**Determination of the biaxial strain in the (001) plane that yields a prescribed volume per atom in SrTi2PbO6 (P4/mmm)**

At which biaxial strain in the (001) plane does the volume per atom of SrTi2PbO6 (P4/mmm) come to 12.56 Å³, within 0.02 Å³? This is determined below with MACE-MPA-0 in MACE. The settings considered here are restricted to -1, -0.5, 0, +0.5 and +1 %.

An initial run is made at 0 % and results in 12.40 Å³. It is known that stretching a crystal usually gives it more volume. With the current value too low, the calculation was therefore repeated at +0.5 %, which yielded 12.48 Å³. A straight line through the last two runs reaches the target at about +1.00 %. The nearest available setting, +1 %, gives 12.56 Å³. This lies within the tolerance, and the search was concluded after three runs.

In the table below, the runs are reproduced in the order in which they were made.

```
strain (%)	volume per atom (Å³)
0	12.40
0.5	12.48
1	12.56
```